**Adjusting strain along a shortest lattice vector under uniaxial stress to reach a target ionisation energy in BiSbTe2Se (single layer)**

At which strain along a shortest lattice vector under uniaxial stress does the ionisation energy of BiSbTe2Se (single layer) reach 5.067 eV, within 0.010 eV? Calculations with PBEsol in GPAW with local orbitals answer the question. Calculations are available only at -3, -1.5, 0, +1.5 and +3 %.

Starting at 0 %, the result is 4.999 eV. That is too low. To find out which way the value moves, a second run is made at -1.5 %, and it gives 4.936 eV. Drawing a straight line through the last two results puts the target near +1.6 %. The run is made at +1.5 %, the nearest available setting, and gives 5.066 eV. The result is within the tolerance, and with that the search is complete after three runs.